## Tuning the strain normal to the plane of Ca2Sn3Pb3 (P-4m2) by biaxial strain in the (001) plane

This section determines the biaxial strain in the (001) plane at which the strain normal to the plane of Ca2Sn3Pb3 (P-4m2) reaches -1.2 %, within 0.2 %, using PBEsol calculations in VASP. Calculations are available only at the settings -1.5, -0.75, +0.75 and +1.5 %.

The opening run is made at +1.5 % and gives -1.7 %.

Physical reasoning fixes the next step. The present value is too low, and a crystal that is stretched in a plane usually gets thinner across it, so the search continues with -0.75 %, giving 0.9 %.

By a linear estimate through the last two points, the target lies at about +1.07 %. The next run therefore uses +0.75 % and gives -0.9 %.

The search concludes without success. The target of -1.2 % lies between the values for the adjacent settings +0.75 % and +1.5 %, and both miss it by more than the tolerance. The closer value, -0.9 %, belongs to +0.75 %. A linear estimate puts the required setting at about +1.03 %.